Our question concerns AgGaS2 (I-42d): what thickness of a film with (110) faces brings its mean nearest-neighbour distance to 2.299 Å, give or take 0.002 Å? To find out, we run PBEsol calculations in VASP. The set of possible settings is fixed: runs can be made at 4, 6, 8 and 10 Å, but not at any other value.

As a starting point we take 6 Å, and the result is 2.279 Å. This is too low, and from a single run we cannot tell which way to go, so we make a second run at 4 Å. It gives 2.264 Å. Since the last step made things worse, we turn around and go to 8 Å, obtaining 2.291 Å. We are closer now, but not yet there, so we continue in the same direction to 10 Å and obtain 2.300 Å. This result is within the tolerance, which completes the search.